For Ti2Mo5 (Fmmm), which share of Mo replaced by Ta brings the lattice parameter b to 4.517 Å, give or take 0.001 Å? We find out by running EAM in LAMMPS 22 Jul 2025. Calculations can be done at 0, 5, 10 and 20 % and at no other settings.

A first run at 10 % comes out at 4.532 Å. This lies above the target. To see which way the value moves, we run at 5 % as well and get 4.524 Å. From a linear estimate, the target should lie near 0.6 %. The closest setting available is 0 %, giving 4.517 Å. This lands close enough to 4.517 Å, and we stop.

For reference, every run from this section is collected in the following table, from first to last.

<table>
<tr><th>share replaced (%)</th><th>b (Å)</th></tr>
<tr><td>10</td><td>4.532</td></tr>
<tr><td>5</td><td>4.524</td></tr>
<tr><td>0</td><td>4.517</td></tr>
</table>